# Matching a required ionisation energy within films that contain indium

Which of 8 films that contain indium has an ionisation energy of 5.28 eV, within 0.10 eV? The ionisation energy is calculated with HSE06 in VASP, one candidate at a time. Structures were relaxed beforehand with PBE. The table gives the band gap of every candidate from earlier calculations.

\begin{tabular}{lrrr}
\hline
candidate & crystal structure & film & band gap (eV) \\
\hline
YSc2InN4(110) & – & 10 Å, In at the surface & 1.0 \\
AlIn4As2P3(11-20) & R3m & 6.3 Å & 1.2 \\
In2BiSb(11-20) & R3m & 7.2 Å & 0.7 \\
InSb(110) & zinc blende & 9.4 Å & 1.3 \\
ScInS3(010) & Cm & 7.6 Å & 2.5 \\
AlIn2P3(11-20) & P3m1 & 4.1 Å & 2.7 \\
GaIn2As2P(11-20) & P3m1 & 4.2 Å & 2.3 \\
AlInCdO4(11-20) & R3m & 6.7 Å & 2.6 \\
\hline
\end{tabular}

The choice is guided by earlier results for films that contain indium: a larger band gap usually comes with a higher ionisation energy.

The search starts with ScInS3(010), which gives 7.05 eV. This is too high, so the next candidate has a smaller band gap: YSc2InN4(110), with 1.0 eV. It gives 4.51 eV. Drawing a straight line through the two most recent results points to a band gap of roughly 1.5 eV. Among the candidates left, InSb(110) lies closest, at 1.3 eV, and its calculation returned 4.95 eV. The value lies below the target, so GaIn2As2P(11-20) is chosen for its larger band gap, 2.3 eV. It yields 5.68 eV. No candidate was found for the target of 5.28 eV. The expected band gap lies between 1.3 eV and 2.3 eV, as set by the results and the search rule, and no untried candidate has a value there. InSb(110) came closest, with 4.95 eV.